For ZrHfCo4Si4 (C2/m), we search for the biaxial strain in the (100) plane that gives a mean nearest-neighbour distance of 2.3573 Å, with a tolerance of 0.0010 Å. The calculations use PBE in VASP 6.6.1. The settings we are able to run are -1, 0, +1 and +2 %, and no others.

We start at 0 % and get 2.3667 Å.

A value that is too high has to be corrected, and because stretching a crystal usually moves its atoms apart, the correction means going to -1 %. That run gives 2.3569 Å.

This value is close enough to the target, and we stop after two runs.

For the record, interpolation between runs gives about -0.96 % for exactly 2.3573 Å.